This search concerns La4N2O3 (P-6m2). We want the pressure at which its density is 6.470 g/cm³, within 0.010 g/cm³. All runs use PBE in SIESTA. The available settings are 0, 1.5, 3 and 4.5 GPa. No other values can be used.

The search starts at 0 GPa, with a result of 6.299 g/cm³. With 1.5 GPa we get 6.389 g/cm³. We chose this setting because the last value was too low and pressure raises the density.

We draw a straight line through the last two results. It meets the target at about 2.8 GPa. We run at 3 GPa, the closest setting we have, and get 6.475 g/cm³. We are close enough to 6.470 g/cm³ now, so we stop. In total we made three runs.